The question is which of 11 crystals that contain phosphorus has a longitudinal speed of sound of 5.8 km/s, within 0.1 km/s. Candidates were calculated one after another with PET-MAD-S 1.6 using UPET.

The candidates are listed below together with their volume per atom, as determined in earlier calculations.

| candidate | volume per atom (Å³) |
|---|---|
| TaNb2P3 (Cm) | 15.9 |
| Al6GaAs6P (Cm) | 22.6 |
| In3AsP2 (Imm2) | 26.6 |
| Nb4P4SeS3 (C2) | 16.6 |
| Zn2Cu2SiSn3P8 (C2) | 21.0 |
| AlGa2In3Sb4P2 (C2) | 28.7 |
| GaBP2 (P-4m2) | 15.6 |
| Al3Ga2InP6 (P31m) | 21.2 |
| Al6InAs6P (Imm2) | 23.3 |
| In4Au3P7 (R3m) | 23.5 |
| AlGa3P4 (P-4m2) | 20.3 |

Among crystals that contain phosphorus, a larger volume per atom has been found in earlier results to go mostly with a lower longitudinal speed of sound, and the choice of candidates was guided accordingly.

The search was begun with In4Au3P7, for which 4.0 km/s was obtained.

A crystal with a smaller volume per atom was needed after this low value, and Nb4P4SeS3, at 16.6 Å³, was calculated, giving 6.3 km/s.

This result is too high, so a candidate with a larger volume per atom was taken next: AlGa3P4, with a volume per atom of 20.3 Å³. It gave 6.3 km/s.

A crystal with a larger volume per atom was needed after this high value, and Al6GaAs6P, at 22.6 Å³, was calculated, giving 5.7 km/s.

This crystal is thus the one that was looked for, and no further candidates were calculated.